For AlInP2 (P-4m2), the biaxial strain in the (001) plane was sought at which the calculated mean nearest-neighbour distance equals 2.4116 Å within 0.0007 Å. All runs used PET-OMAD-S in UPET. Runs are restricted to -1.5, -1, -0.5 and 0 %.

At 0 %, the initial value is 2.4205 Å. So far the result is too high, and stretching a crystal usually moves its atoms apart. The search therefore moves to -1 %, where the value is 2.4129 Å. The last step went in the right direction but not far enough, so the next run is at -1.5 %, which gives 2.4092 Å. No available setting meets the target. Between the neighbouring settings -1.5 % and -1 % the results bracket 2.4116 Å, but both lie outside the tolerance. Linear interpolation gives about -1.18 % for the target, and the closest result is that of -1 %, at 2.4129 Å.